This search examines 12 crystals that contain lutetium for a band gap of 1.02 eV, with a tolerance of 0.20 eV. Each candidate is calculated individually with PBE, using GPAW 26.7.0. Structural relaxation was carried out beforehand with a different method, PBEsol.

As a basis for the selection, the table lists the previously known mean atomic mass of each candidate.

```
candidate	structure	mean atomic mass (u)
Lu2ScAlO6	I4/m	51.79
LuPO4	P2_1/c	44.99
LiLu2AgS4	Pm	74.12
CsLuC2O6	C2/c	42.79
LuYF6	P2/m	47.23
LuY3Si6N8O6	Cm	34.09
Lu2S3	R-3c	89.22
Lu2Hf2O7	Fd-3m	74.45
Lu2AsN	P3m1	109.72
LaLuAl2O6	R32	46.38
LuTaGe2O6	P4/mmm	59.72
LuYO3	P6_3/mmc	62.37
```

Among crystals that contain lutetium, a higher mean atomic mass has in earlier results mostly gone with a smaller band gap, and the selection is guided accordingly.

For LuYF6, the first candidate, the band gap comes out as 6.97 eV. As the result exceeds the target, the next candidate should have a higher mean atomic mass. Lu2AsN, at 109.72 u, is chosen and yields 0.89 eV. The search among the crystals is therefore complete, with this crystal meeting the target of 1.02 eV.